**Selection among crystals that contain lithium by longitudinal speed of sound**

Which of 11 crystals that contain lithium has a longitudinal speed of sound of 4.36 km/s, within 0.10 km/s? The longitudinal speed of sound is calculated with PBEsol in VASP 6.6.1, one candidate at a time.

The table below gives the volume per atom of every candidate, taken from earlier calculations.

| candidate | structure | volume per atom (Å³) |
|---|---|---|
| Li2Ag2TeSe | P4mm | 19.66 |
| LiPt7 | Fm-3m | 14.53 |
| LiAuGe | P6_3/mmc | 16.25 |
| Li2CuP | P6_3/mmc | 13.14 |
| LiPd2Si | Heusler | 12.68 |
| LiRuP | P-62m | 12.36 |
| Li2Pt | P6/mmm | 13.12 |
| Li2HgSiTe4 | I-42m | 29.71 |
| LiTlC | half-Heusler | 13.98 |
| Li2NiH4 | I4/mmm | 7.99 |
| LiPb | P4/mmm | 21.63 |

For crystals that contain lithium, earlier results suggest that a larger volume per atom usually comes with a lower longitudinal speed of sound, so the choice follows that trend.

First, Li2Ag2TeSe is calculated, with a longitudinal speed of sound of 3.24 km/s.

The result is below the target. The next candidate should have a smaller volume per atom, and LiPt7 (volume per atom 14.53 Å³) gives 4.42 km/s.

Since this value is within the tolerance of the target, the crystal is the one sought, found after two runs.